We want the share of Au replaced by Co at which Au (fcc) has a Young's modulus of 14.2 GPa, give or take 10.0 GPa. The runs below use PET-OMat-S in UPET. For this one, runs can be done at 0, 25, 50, 75 and 100 % and nowhere in between.

The first run, at 50 %, gives 129.2 GPa.

Too high, but a single run doesn't show the trend. A second run at 75 % gives 225.8 GPa.

From the last two results, a straight line hits the target at roughly 20 %. The nearest setting, 25 %, gives 58.5 GPa.

The last step helped but fell short, so the next run goes further, to 0 %. The result is 8.2 GPa.

That is within the tolerance, so the search stops here.

The table below lists every run from above in the order it was carried out.

| share replaced (%) | Young's modulus (GPa) |
|---|---|
| 50 | 129.2 |
| 75 | 225.8 |
| 25 | 58.5 |
| 0 | 8.2 |